Determination of the strain along [001] under uniaxial stress at which ReTe2Cl12 (P-1) attains a specified volume per atom

This record addresses the following question: at which strain along [001] under uniaxial stress does the volume per atom of ReTe2Cl12 (P-1) reach 26.764 Å³, within 0.040 Å³? The answer is determined by calculations with r2SCAN+rVV10 in VASP 6.6.1. Results exist for the settings -2.4, -1.2, 0, +1.2 and +2.4 % only. Intermediate settings were not computed.

Starting at +2.4 %, the value obtained is 27.116 Å³. As stretching a crystal usually gives it more volume, and the value obtained so far was too high, the search continued with +1.2 %. The result was 26.930 Å³.

A straight line through the last two runs reaches the target at about +0.1 %. The nearest available setting is 0 %, which gives 26.754 Å³. This value lies within the tolerance of the target, and the search stops after three runs.